## Matching a set minimum direct gap within crystals that contain lithium

This section looks for a crystal among 9 crystals that contain lithium whose minimum direct gap is 3.3 eV, within 0.1 eV. Candidates are calculated one after another with PBEsol+U in SIESTA. The geometries come from an earlier relaxation with PBE. The mean atomic mass is already known for every candidate and is listed below.

```
candidate           mean atomic mass (u)
Li8SiGeO8 (Amm2)                      16
Li2TiWO6 (R3)                         34
LiMg6InO8 (P4/mmm)                    25
LiMg6AlO8 (P4/mmm)                    19
LiMg6GaO8 (P4/mmm)                    22
Li8TiGeO8 (Amm2)                      17
Li2HfWO6 (R3)                         47
Li2H2SO (Pm)                          11
LiLaTiO4 (P4/nmm)                     37
```

For crystals that contain lithium, earlier results suggest that the minimum direct gap is mostly smaller where the mean atomic mass is higher. Candidates are chosen with this in mind.

A first calculation for LiMg6GaO8 yields a minimum direct gap of 2.8 eV.

Too low. The search turns to Li2H2SO, whose mean atomic mass of 11 u is lower, and finds 3.4 eV.

With this result, the search has found its crystal.